The question is which share of Ge replaced by Si brings the density of Mg2Ge (antifluorite) to 2.70 g/cm³, within 0.06 g/cm³. Each run uses PBEsol in VASP 6.6.1. The search is limited to runs at 0, 25, 50, 75 and 100 %.

The search starts at 50 % and gets 2.58 g/cm³. The value falls short of the target, and the right direction is not yet clear. At 0 %, the result is 3.13 g/cm³. The results at 0 % and 50 % bracket the target. At 25 %, between them, the result is 2.86 g/cm³. The target of 2.70 g/cm³ lies between the results for 25 % and 50 %, the two neighbouring settings, and is matched by neither within tolerance, so no setting is found. 50 % is closest, with 2.58 g/cm³. A linear estimate between them gives about 39 %.